Finding the biaxial strain in its plane that gives AlCl3 (single layer) a chosen maximum zone-centre phonon frequency without LO shift

The aim is to find the biaxial strain in its plane at which AlCl3 (single layer) has a maximum zone-centre phonon frequency without LO shift of 454 cm⁻¹, within 1 cm⁻¹. The runs were made with PBE in Quantum ESPRESSO. Calculations can be run only at the settings 0, +1, +2 and +3 %, so the answer has to be taken from among these values.

A first run is made at 0 %. It gives 474 cm⁻¹. The search began at the edge of the available settings, where the result came out too high. This leaves one direction open, and the run with +1 % gives 467 cm⁻¹. A straight line through the last two runs reaches the target at about +2.9 %. The nearest available setting is +3 %, which gives 454 cm⁻¹. This meets the target of 454 cm⁻¹ within the tolerance, and no further runs are needed.